# Which pressure yields the wanted volume per atom for GaAl3N4 (P-43m)

Runs with r2SCAN in VASP search for the pressure that brings the volume per atom of GaAl3N4 (P-43m) to 9.79 Å³, within 0.04 Å³. At 0, 5, 10 and 20 GPa a run is possible, and at no other setting.

At 5 GPa, the first result is 10.41 Å³. Because pressure lowers the volume per atom, a value that is too high calls for a move toward 10 GPa. There the result is 10.20 Å³. By a linear estimate, the target lies near 19.8 GPa. The next run uses the nearest setting, 20 GPa, and returns 9.82 Å³. Here the search ends, since the result is within the tolerance.

Every run mentioned so far is collected in the following table, first to last.

```
pressure (GPa)	volume per atom (Å³)
5	10.41
10	10.20
20	9.82
```